This search determines the strain along [100] under uniaxial stress that brings the density of HfO2 (rutile) to 9.27 g/cm³, within 0.01 g/cm³. Calculations use PBE and are performed in CP2K 2026.2. Runs are available only at the following settings: 0, +1.2, +2.4 and +3.6 %.

Run 1, at +2.4 %: 9.24 g/cm³. Because stretching a crystal usually lowers its density, and the value obtained so far is too low, the search moves to 0 %. This run gives 9.30 g/cm³.

A straight line through the last two runs reaches the target at about +1.2 %. The nearest available setting is +1.2 %, which gives 9.27 g/cm³. The search is terminated: the tolerance is satisfied after three runs.